Target band gap for ScAlMgO4 (R3m): search over the biaxial strain in the (0001) plane

The aim is to find the biaxial strain in the (0001) plane at which ScAlMgO4 (R3m) has a band gap of 4.17 eV, to within 0.01 eV. Calculations use revTPSS in VASP. Before these calculations, all structures had been relaxed with PBE. The available settings are 0, +0.5, +1 and +1.5 %. No other settings can be run.

At +1 %, the first run gives 4.06 eV.

The result falls short of the target. With one point the direction is unknown, so we try +1.5 %, which gives 4.01 eV.

Drawing a straight line through the last two results gives about -0.10 %. At 0 %, the nearest setting, the result is 4.17 eV.

The result meets the target of 4.17 eV within the tolerance. The search ends after three runs.

All runs described above are listed here in order.

```
strain (%),band gap (eV)
1,4.06
1.5,4.01
0,4.17
```